Which of 11 crystals of two elements has an effective hole mass of 0.669 mₑ, within 0.070 mₑ? We calculated the effective hole mass one candidate at a time with r2SCAN in VASP.

For each candidate the minimum direct gap is already known from earlier calculations:

| candidate | structure | minimum direct gap (eV) |
|---|---|---|
| GeO2 | Pbca | 2.83 |
| In2Se3 | P6_1 | 1.55 |
| Si5Sn3 | P-43m | 0.81 |
| AlP | wurtzite | 2.93 |
| SnS2 | Fd-3m | 1.61 |
| Si3N4 | P31c | 5.40 |
| InF | rock salt | 1.11 |
| CdP2 | Pna2_1 | 1.95 |
| SiO2 | Pbcn | 6.72 |
| CaF2 | fluorite | 8.24 |
| Sb2O3 | Fdd2 | 3.49 |

Among crystals of two elements, a larger minimum direct gap has mostly gone with a larger effective hole mass in earlier results, and this guides which candidate to try. Starting with In2Se3, we obtain 1.107 mₑ. This is too high, so we turned to a crystal with a smaller minimum direct gap: Si5Sn3, whose minimum direct gap is 0.81 eV, gives 0.162 mₑ. The last two results, taken on a straight line, call for a minimum direct gap near 1.21 eV, and the best match remaining, InF with 1.11 eV, gives 0.265 mₑ. Taken together, the results so far and the rule guiding the search place the wanted crystal at a minimum direct gap between 1.11 eV and 1.55 eV, but none of the remaining untried candidates falls in that range. The closest result was that of InF, at 0.265 mₑ, so the search ends here after three runs without a match.